## Screening chlorine-doped crystals by change in volume per atom

The task is to find, among 10 chlorine-doped crystals, one with a change in volume per atom of 3.36 %, to within 0.10 %. Each candidate needs its own r2SCAN calculation in the unnamed code.

Earlier calculations give the distance to the site's neighbours for every candidate. We collect these values in the following table.

| candidate | crystal structure | defect | mean distance to neighbours (Å) |
|---|---|---|---|
| ZnHgSeS | Pmm2 | Cl-doped, cell of 32 atoms | 2.7842 |
| TaNbO5 | Pm | Cl-doped, cell of 28 atoms | 2.4319 |
| LiNbO3 | R3c | Cl-doped, cell of 40 atoms | 2.4122 |
| BaSrTa2O6 | P4/mmm | Cl-doped, cell of 40 atoms | 2.3365 |
| ZrHf2NbN4 | Cmmm | Cl-doped, cell of 32 atoms | 2.5236 |
| HfWN2 | P-6m2 | Cl-doped, cell of 36 atoms | 2.3702 |
| PdTe2 | CdI2 type | Cl-doped, cell of 54 atoms | 2.7176 |
| Mg2InCuS4 | I-42m | Cl-doped, cell of 32 atoms | 2.6856 |
| Hf3CN2 | Immm | Cl-doped, cell of 30 atoms | 2.5308 |
| GeSnSeS3 | C2/m | Cl-doped, cell of 24 atoms | 2.7913 |

For chlorine-doped crystals, previous calculations show that distance to the site's neighbours and change in volume per atom mostly move in opposite directions. A larger distance to the site's neighbours thus points to a smaller change in volume per atom, and we choose accordingly.

The search begins with Cl-doped LiNbO3. The calculation yields a change in volume per atom of 3.97 %. The result lies above the target. You move to a larger distance to the site's neighbours and pick Cl-doped ZrHf2NbN4 (2.5236 Å), which yields 3.34 %. The value is close enough to 3.36 %, so this crystal is the answer.